At which biaxial strain in the (001) plane does the volume per atom of NaZnSb (P4/nmm) reach 24.2 Å³, within 0.1 Å³? Calculations with PBEsol in the unnamed code answer this. Calculations are available only at the following settings: -2, -1, 0, +1 and +2 %.

Starting at 0 %, we find 23.8 Å³. The value so far is too low. Since stretching a crystal usually gives it more volume, the next setting lies on the side that corrects this, and it is +1 %. It gives 24.1 Å³. This is close enough to the target, and no further run is needed.